The share of In replaced by Al at which InP (zinc blende) reaches the target density

The aim is to find the share of In replaced by Al at which InP (zinc blende) has a density of 4.25 g/cm³, to within 0.10 g/cm³. Each run uses PBE+D4 in VASP 6.6.1. Runs can be performed at 0, 25, 50, 75 and 100 % and at no other settings.

At 0 %, the starting point, the result is 4.74 g/cm³. A value too high at the extreme setting leaves settings on one side only. Of these, 25 % comes next. Its result is 4.27 g/cm³. The target was 4.25 g/cm³. This result is within the tolerance, so no further run is needed.